Which of 12 crystals of space group P-6 has a mean nearest-neighbour distance of 2.1742 Å, to within 0.0300 Å? To answer this, the mean nearest-neighbour distance is calculated for individual candidates in turn, using PBEsol in Quantum ESPRESSO 7.5.

The mean atomic masses of the candidates are known beforehand and are tabulated below.

| candidate | mean atomic mass (u) |
|---|---|
| Pt6SiGe2 | 149 |
| Ni6SiGe2 | 58 |
| ZrMoN2 | 54 |
| Ta2Pt6Si | 173 |
| TaNbP2 | 84 |
| TaNb4VN6 | 57 |
| ZrTaN2 | 75 |
| La2I3Br3 | 112 |
| Zr6SiSnB | 78 |
| TiTa2N3 | 75 |
| Pd6SiGe2 | 90 |
| NaScF4 | 24 |

Within crystals of space group P-6, earlier results show a larger mean nearest-neighbour distance for most of those with a higher mean atomic mass. This serves as a guide in choosing among the candidates.

The search begins with Ni6SiGe2. Its mean nearest-neighbour distance is calculated as 2.3424 Å.

Since the result exceeds the target, the next candidate should have a lower mean atomic mass. This is NaScF4 (24 u), which gives 2.1638 Å.

This crystal meets the target of 2.1742 Å within the tolerance and is the one sought.